Among 14 point defects in crystals that contain oxygen, one with a defect formation energy of 7.181 eV within 0.600 eV is sought. SevenNet-l3i5 calculations in SevenNet treat one candidate at a time. Earlier calculations give the outward shift of the neighbours of each candidate, listed below.

| candidate | crystal structure | defect | mean outward shift of neighbours (Å) |
|---|---|---|---|
| ZrHf3O8 | P1 | O vacancy (site 1 of 8), cell of 23 atoms | -0.004 |
| MgZnAl4O8 | F-43m | O vacancy (next to 3 Al and 1 Zn), cell of 27 atoms | -0.153 |
| ZrO2 | P4_2/mnm | O vacancy, cell of 23 atoms | 0.065 |
| LiIO3 | P6_3 | Li vacancy, cell of 29 atoms | 0.140 |
| Zr3HfO8 | I-42m | O vacancy (next to 1 Hf and 1 Zr), cell of 23 atoms | -0.069 |
| TiSi2O6 | C222 | O vacancy (next to 1 Si and 1 Ti), cell of 35 atoms | -0.278 |
| Hf3TiO8 | I-42m | Hf vacancy (8-fold site), cell of 23 atoms | 0.231 |
| ZrHf2TiO8 | P-42m | Hf vacancy, cell of 23 atoms | 0.299 |
| Ti3NbO8 | Cmmm | Ti vacancy (site 2 of 2), cell of 23 atoms | 0.154 |
| ZnCdSn2O6 | R3 | Sn vacancy (site 2 of 2), cell of 39 atoms | 0.299 |
| MgTiB2O6 | R-3 | Ti-on-Mg antisite, cell of 40 atoms | -0.051 |
| MgAlInO4 | Imma | In vacancy, cell of 27 atoms | 0.085 |
| PdN2O6 | – | N vacancy, sheet, cell of 35 atoms | -0.483 |
| ScGa2InO6 | R3 | In-on-Sc antisite, cell of 40 atoms | 0.048 |

Among point defects in crystals that contain oxygen, a larger outward shift of the neighbours has mostly gone with a higher defect formation energy in earlier results. The choice of the next candidate relies on this, within point defects in crystals that contain oxygen only.

A first calculation for the O vacancy in ZrHf3O8 yields 6.551 eV. Too low: the search moves to a larger outward shift of the neighbours, choosing the In-on-Sc antisite in ScGa2InO6 (0.048 Å). The result is 4.894 eV. The In-on-Sc antisite in ScGa2InO6 does not follow the rule of thumb, and the outward shift of the neighbours evidently is not all that matters. The search goes on. The next candidate, the Ti vacancy in Ti3NbO8, has a larger outward shift of the neighbours of 0.154 Å and gives 8.770 eV. The last two results, joined by a straight line, point to an outward shift of the neighbours of about 0.111 Å. Of the remaining crystals, the In vacancy in MgAlInO4 (0.085 Å) is nearest, with 7.468 eV. This crystal is the one that was looked for. No further candidates are checked.